We have been determining, by calculation with PBE in VASP 6.6.1, which biaxial strain in the (0001) plane gives AlGa3O6 (R3) an effective hole mass of 1.652 mₑ to within 0.020 mₑ. Our runs are restricted to -2, -1, 0, +1 and +2 %, which means any answer must come from among these points.

A first run at 0 % yielded 1.524 mₑ.

The result lay too low. To learn which way to move, we ran a second calculation at +1 %, giving 1.647 mₑ.

Since this is within the tolerance, the search was complete.